# Finding a crystal with a target change in volume per atom among point defects in crystals that contain platinum

We search among 14 point defects in crystals that contain platinum for a crystal with a change in volume per atom of 2.7 %, within 0.2 %. We calculate the change in volume per atom for one candidate at a time with rev-vdW-DF2 in VASP. Earlier calculations give the following values of distance to the site's neighbours for the candidates.

| candidate | crystal structure | defect | mean distance to neighbours (Å) |
|---|---|---|---|
| TiPtSe2S2 | P-3m1 | Bi-doped, cell of 24 atoms | 2.93 |
| PtSe2 | CdI2 type | Nb-doped, cell of 27 atoms | 2.62 |
| Pt3Se4S2 | P3m1 | Cl-doped, cell of 36 atoms | 2.61 |
| PtSnSe4 | P2/m | Bi-doped, cell of 24 atoms | 2.95 |
| Pt4Se7S | Pm | 7.14% As | 2.53 |
| PtWTeS3 | P3m1 | Fe-doped, cell of 24 atoms | 2.51 |
| PtSeS | P3m1 | P-doped, cell of 36 atoms | 2.38 |
| Pt5Se7S3 | P3m1 | As-doped, cell of 45 atoms | 2.50 |
| PtSn2S6 | C2/m | P-doped, cell of 27 atoms | 2.52 |
| PdPtTeS | R3m | Sb-doped, cell of 28 atoms | 2.57 |
| PtSiSnC | R3m | 12.5% As | 1.96 |
| ZrPtSe2S2 | P3m1 | Ta-doped, cell of 24 atoms | 2.55 |
| Pt3TeSe5 | P31m | Fe-doped, cell of 27 atoms | 2.43 |
| PtSn2SeS5 | P3m1 | Fe-doped, cell of 36 atoms | 2.34 |

The choice follows a trend from earlier results: among point defects in crystals that contain platinum, a larger distance to the site's neighbours mostly comes with a larger change in volume per atom.

For As-doped Pt5Se7S3, the first candidate, the calculation gives -0.7 %.

The value falls short of the target. We therefore choose Bi-doped TiPtSe2S2, whose distance to the site's neighbours is larger at 2.93 Å, and obtain 2.7 %.

The value matches the target of 2.7 % within the tolerance, so this crystal ends the search after two runs.